### Screening of films with (100) faces for a given ionisation energy

Among 8 films with (100) faces, we seek one with an ionisation energy of 5.247 eV within 0.100 eV. The calculations use r2SCAN as implemented in VASP, one candidate at a time. Before computing these properties, we relaxed each structure with PBE. The table gives the band gap of the candidates, taken from earlier calculations.

```
candidate       crystal structure    film  band gap (eV)
BaFe2P2O8(100)                P-1   8.1 Å          0.688
CaMnO3(100)                  Pnma   5.4 Å          1.234
Al2InP3(100)               Cmc2_1  17.9 Å          2.024
RbCuTe(100)                P4/nmm  11.8 Å          0.970
SnCO4(100)                    I-4   9.7 Å          2.539
Zr2SiSnO8(100)              I-4m2  10.2 Å          3.068
SnPb4Se5(100)              I4/mmm   4.4 Å          1.615
In5Sb4As(100)               I-4m2   4.7 Å          1.033
```

The choice of candidates follows a trend in earlier results for films with (100) faces. There, a larger band gap mostly comes with a higher ionisation energy.

We compute SnCO4(100) first and obtain 8.764 eV. The result is too high. We therefore pick a crystal with a smaller band gap: BaFe2P2O8(100), at 0.688 eV. It gives 4.361 eV. By a linear estimate, the target corresponds to a band gap of about 1.060 eV. In5Sb4As(100), at 1.033 eV, is the nearest remaining choice. It yields 5.035 eV. The last two results define a straight line. It meets the target at a band gap of roughly 1.142 eV. We take CaMnO3(100) (1.234 eV), the nearest candidate left, and obtain 5.786 eV. The search ends without a match. The results so far and the search rule place the wanted crystal at a band gap between 1.033 eV and 1.234 eV. No untried candidate has a band gap in that range. The closest result was that of In5Sb4As(100), at 5.035 eV.